**Search for a specified density in crystals that contain nitrogen**

The aim is to find, among 13 crystals that contain nitrogen, one whose density equals 15.41 g/cm³ within 0.50 g/cm³. Candidates are calculated one at a time with PET-OMAD-S, using UPET 0.3.1.

For each candidate, the mean atomic mass is available in advance, as listed below.

| candidate | structure | mean atomic mass (u) |
|---|---|---|
| In3PN2 | P3m1 | 67.2 |
| BNO4 | I-4 | 14.8 |
| ZrSiGe2N4 | I-4 | 40.1 |
| HfTi3N2 | Pmn2_1 | 58.4 |
| HfNF | half-Heusler | 70.5 |
| AlIn6N7 | I-4m2 | 58.1 |
| Hf2NbN3 | Cmmm | 82.0 |
| YSc2InN4 | Cm | 43.7 |
| TaW5CN5 | P3m1 | 98.5 |
| TaW2CN2 | Amm2 | 98.1 |
| Al3In2B3N8 | Pm | 28.4 |
| SrCaNCl | R3m | 44.3 |
| HfTaV2N4 | P3m1 | 64.7 |

Among crystals that contain nitrogen, a higher mean atomic mass mostly goes with a higher density, according to earlier results. The search uses this trend. For AlIn6N7, the first candidate, the density comes out as 6.57 g/cm³. Since the result falls short of the target, the next candidate has a higher mean atomic mass. This is TaW2CN2 (98.1 u), which gives 15.68 g/cm³. The search is thus complete after two runs, with this crystal as the result.